Which of 8 crystals that contain niobium has a formation energy of 0.396 eV/atom, within 0.060 eV/atom? To answer this, I calculated the formation energy of one candidate after another with PBEsol in the unnamed code.

Each candidate's volume per atom was already available from earlier calculations. I list them here.

| candidate | volume per atom (Å³) |
|---|---|
| NbRuN2 (P-6m2) | 10.295 |
| ZrTiNb2N4 (P4mm) | 10.579 |
| SrCaNb2O6 (Fm-3m) | 12.803 |
| NbRuSi2 (I-4m2) | 14.031 |
| Ta2NbCN2 (Amm2) | 11.448 |
| Ta3NbC2 (P3m1) | 13.664 |
| NbMo3 (Fm-3m) | 15.796 |
| TaNbBi2 (Cm) | 22.357 |

Earlier results for crystals that contain niobium show that those with a larger volume per atom mostly have a higher formation energy. I used this to guide the choice of the next candidate. Starting with Ta3NbC2, I obtain −0.638 eV/atom. Since the result falls short of the target, the next candidate has a larger volume per atom. I took NbMo3 (15.796 Å³) and obtained −0.090 eV/atom. Because this is too low, I picked TaNbBi2 next, with a larger volume per atom (22.357 Å³). The calculation yields 0.375 eV/atom. That is within the tolerance of the target, and I stopped the search at this crystal.